The shear strain between [11-20] and [1-100] that gives MoSi3C4 (P3m1) a chosen mean nearest-neighbour distance

This search looks for the shear strain between [11-20] and [1-100] that brings the mean nearest-neighbour distance of MoSi3C4 (P3m1) to 1.8940 Å. A deviation of up to 0.0006 Å is accepted. All runs use PBEsol in the unnamed code. The set of possible settings was limited to 0, +1.5, +3 and +4.5 %.

Run one is at 0 %, with a result of 1.9019 Å.

Since the first setting lies at one end of the range, a result that is too high leaves only one side open. The search moves to +3 %. This run gives 1.8937 Å. The tolerance is met, and the search stops after two runs.